The goal: among 8 crystals that contain nickel, find a density of states at the Fermi level of 0.518 states/eV per atom. Within 0.010 states/eV per atom is fine. The density of states at the Fermi level comes from PBEsol, run in Elk 10.4.9, candidate by candidate.

The table lists the mean atomic mass for each candidate. We have those numbers already.

\begin{tabular}{lrr}
\hline
candidate & structure & mean atomic mass (u) \\
\hline
ZnIn2Ni & P-3m1 & 88.4 \\
ZnNiGe2 & P-3m1 & 67.3 \\
ZnGa2Ni & P-3m1 & 65.9 \\
FeNi3 & Cu3Au type & 58.0 \\
ZnNiPb2 & P-3m1 & 134.6 \\
MnNi & CsCl type & 56.8 \\
AlNiCu & P3m1 & 49.7 \\
ZnNiSn2 & P-3m1 & 90.4 \\
\hline
\end{tabular}

Here is a useful trend. Among crystals that contain nickel, when the mean atomic mass is higher, the density of states at the Fermi level is mostly lower. Earlier results show this. We follow it.

1. The first run is MnNi, and it gives 0.803 states/eV per atom.
2. Too high. So next we want a higher mean atomic mass. That's ZnNiSn2, at 90.4 u. It gives 0.384 states/eV per atom.
3. The straight line through the last two results hits the target near 79.7 u in mean atomic mass. Of the crystals left, ZnIn2Ni is nearest, with 88.4 u. It comes out at 0.509 states/eV per atom.

That is within the tolerance of the target. So we have found it, after three runs.